# Looking for the thickness of a hydrogen-capped film with (111) faces that gives Si (diamond) the wanted minimum direct gap

At which thickness of a hydrogen-capped film with (111) faces does the minimum direct gap of Si (diamond) come to 1.56 eV, give or take 0.02 eV? We answer this with LDA runs in SIESTA 5.4.2. The available settings are limited to 6.3, 9.4, 12.6 and 15.7 Å, and the answer must be sought among these.

First run at 12.6 Å: 1.63 eV. Above target. A second run at 15.7 Å should show the direction. It gives 1.57 eV. This falls within the tolerance of the target, and the search ends after two runs.